# Looking through crystals of space group P6/mmm that contain tin for the c-axis product of resistivity and mean free path we are after

The search runs over 9 crystals of space group P6/mmm that contain tin. The target c-axis product of resistivity and mean free path is 13.918 ×10⁻¹⁶ Ω m², within 0.100 ×10⁻¹⁶ Ω m². One candidate at a time gets a PBEsol calculation in the unnamed plane-wave code. The table below lists the volume per atom for each candidate. These values come from earlier calculations.

```
candidate  volume per atom (Å³)
Ni3CuSn2                  15.67
Ni3AuSn2                  16.37
In2Ni3Sn                  16.73
CoSn                      16.39
PdSn                      20.13
Ni3Sn2Sb                  16.87
BaSn5                     30.88
InNi3Sn2                  16.78
PtSn                      20.65
```

We can lean on earlier results for crystals of space group P6/mmm that contain tin. In those, the c-axis product of resistivity and mean free path is mostly larger where the volume per atom is larger. So we pick candidates with that in mind.

First up is Ni3CuSn2, which gives 8.405 ×10⁻¹⁶ Ω m². Too low. We move to BaSn5, whose volume per atom is larger at 30.88 Å³. That gives 13.952 ×10⁻¹⁶ Ω m². That is close enough to the target. This crystal is the one, and it took two runs to find.